# A search of crystals that contain hafnium for a given shear modulus

Which of 14 crystals that contain hafnium has a shear modulus of 91.9 GPa, within 4.0 GPa? The shear modulus is calculated with PET-OMat-S in UPET, one candidate at a time.

The table lists the formation energy of each candidate from earlier calculations.

```
candidate   structure  formation energy (eV/atom)
HfTa3C4        P4/mmm                      -0.746
LaHfN2         P4/mmm                      -1.277
Hf5TaSi2C4      P-3m1                      -0.858
ZrHfAl4C5         R3m                      -0.439
Hf4Tl3         P6/mmm                       0.197
HfTi3ZnAu          Cm                      -0.272
HfTaSiGe       P2_1/m                      -0.483
ZrHfAl2Au2      P-62m                      -0.613
HfSe        NiAs type                      -1.067
HfTiPb2N4      Pmc2_1                      -0.696
HfNiN2       I4_1/amd                      -0.778
ZrHfNiP        P2_1/m                      -0.990
Hf6CN5           C2/m                      -1.703
Hf2NbVN4           Cm                      -1.431
```

Earlier results for crystals that contain hafnium show that a higher formation energy mostly goes with a lower shear modulus. This guides the choice among these candidates.

Hf6CN5 is calculated first and gives 147.7 GPa.

Since the result is too high, the next choice is HfSe, with a higher formation energy of -1.067 eV/atom. The calculation gives 92.4 GPa.

The result matches the target within the tolerance. The search ends with this crystal after two runs.